At what biaxial strain in the (0001) plane does the volume per atom of Mg2TiGeO6 (R3) reach 10.50 Å³, within 0.02 Å³? We answer this with PBEsol calculations in VASP 6.6.1. We can carry out calculations at 0, +1.2, +2.4 and +3.6 %, and at no other settings.

The run at 0 % comes out at 10.00 Å³.

So far the result is too low, and stretching a crystal usually gives it more volume. That points to +1.2 %, which gives 10.16 Å³.

Linearly, the target should lie near +3.7 %. The closest setting available is +3.6 %, and it gives 10.49 Å³.

That falls within the tolerance, which ends the search after three runs.